Search for a target minimum optical phonon frequency among crystals of space group R-3m

From a set of 11 crystals of space group R-3m, a crystal with a minimum optical phonon frequency of 270.82 cm⁻¹, within 8.00 cm⁻¹, is to be found. For this, LDA calculations in CP2K 2026.2 are carried out on one candidate after another.

The table below gives the known mean atomic mass of every candidate.

| candidate | mean atomic mass (u) |
|---|---|
| SnSb2Te4 | 125 |
| Ga2SbP | 73 |
| Ti2CO | 31 |
| As2Te2S | 87 |
| Sb2Te2Se | 116 |
| Al2SbP | 52 |
| In2SbP | 96 |
| NiI2 | 104 |
| AgBiSe2 | 119 |
| CuO2 | 32 |
| GaInAs2 | 84 |

Earlier results for crystals of space group R-3m show that those with a higher mean atomic mass mostly have a lower minimum optical phonon frequency. This guides the choice of candidates.

Beginning with AgBiSe2, the calculation yields a minimum optical phonon frequency of 74.05 cm⁻¹. This is below the target, so a crystal with a lower mean atomic mass is taken next. The choice is CuO2, whose mean atomic mass is 32 u, and it gives 273.12 cm⁻¹. The result matches the target of 270.82 cm⁻¹ within the tolerance, so this crystal is the one sought, found after two runs.